The task is to find the pressure at which the maximum zone-centre phonon frequency without LO shift of NbSiC2 (P6_3mc) reaches 798.76 cm⁻¹, within 5.00 cm⁻¹. We answer this with PBEsol calculations in the unnamed code. In this workflow the setting can take the values 0, 5, 10 and 20 GPa and nothing in between.

We start at 10 GPa and obtain 754.92 cm⁻¹.

The value is too low. With only one run we cannot tell the direction, so we try 20 GPa next and get 799.38 cm⁻¹.

The run at 20 GPa gives 799.38 cm⁻¹ and so meets the target of 798.76 cm⁻¹. In total we needed two runs.